Using B3LYP in PySCF, we calculate the band gap of 11 crystals of three elements one at a time until one reaches 1.5 eV, within 0.1 eV. The geometries were taken from an earlier relaxation with PBEsol, a method different from the one used here.

For each candidate, the mean atomic mass is known in advance, as the following table shows.

\begin{tabular}{lr}
\hline
candidate & mean atomic mass (u) \\
\hline
Ba3PbS4 (Pm-3m) & 93.43 \\
CdPbTe2 (R3m) & 143.70 \\
Al4AsP3 (P-43m) & 34.47 \\
Al3InP4 (P-43m) & 39.96 \\
Pb2TeSe (R-3m) & 155.24 \\
Cd2TeS (P3m1) & 96.12 \\
SnPbO3 (Amm2) & 74.78 \\
Al4Sb3P (P-43m) & 63.02 \\
B4SbP3 (P-43m) & 32.24 \\
Ga2AsP (P-4m2) & 61.34 \\
ZrCoBi (half-Heusler) & 119.71 \\
\hline
\end{tabular}

To decide which candidate to try, we rely on earlier results for crystals of three elements, in which those with a higher mean atomic mass mostly have a smaller band gap.

1. The first candidate is ZrCoBi, whose band gap comes out at 1.9 eV.
2. Since the result is above the target, we turn to a crystal with a higher mean atomic mass, namely CdPbTe2 (143.70 u). It gives 1.7 eV.
3. The value is too high. A higher mean atomic mass should help, so we take Pb2TeSe, whose mean atomic mass is 155.24 u, and obtain 1.5 eV.

The search is thus finished after three runs, since this crystal is the one we set out to find.